Search for a given volume per atom among crystals of four elements

Which of 12 crystals of four elements has a volume per atom of 13.859 Å³, within 0.900 Å³? Candidates are calculated one after another with LDA in VASP 6.6.1.

The mean atomic mass of each candidate is already known:

```
candidate     structure  mean atomic mass (u)
BaHfAg2Sb4         P4mm                   127
CsBa2PCl2         P-6m2                    85
Na2TaVO6             R3                    37
Co2NiPtGe4           Pm                    83
Ba2TaFeO6        P4/mmm                    61
ZrTi2Pb3O9         Cmmm                    64
Sr3ZrTi2O9        P-3m1                    40
Al3Ga3Au2Ir2         Pm                   107
ZrTiIrMo          F-43m                   107
LuIn2Bi2As        P-6m2                   150
La2InRuO6         Fm-3m                    59
AlInSbAs           Pmm2                    85
```

The choice is guided by earlier results for crystals of four elements: those with a higher mean atomic mass mostly have a larger volume per atom.

For Na2TaVO6, the first candidate, the calculation gives 10.783 Å³.

With the result too low, Sr3ZrTi2O9 is chosen for its higher mean atomic mass of 40 u. It returns 12.237 Å³.

The value is below the target. A candidate with a higher mean atomic mass, La2InRuO6 at 59 u, gives 12.672 Å³.

Since the result falls short of the target, ZrTi2Pb3O9 follows, its mean atomic mass being higher at 64 u. The result is 12.524 Å³.

Contrary to the rule of thumb, ZrTi2Pb3O9 lands further from the target. Other factors besides mean atomic mass play a part. Since the result falls short of the target, Co2NiPtGe4 follows, its mean atomic mass being higher at 83 u. The result is 13.483 Å³.

Here the crystal that was looked for is found, and no further candidates are needed.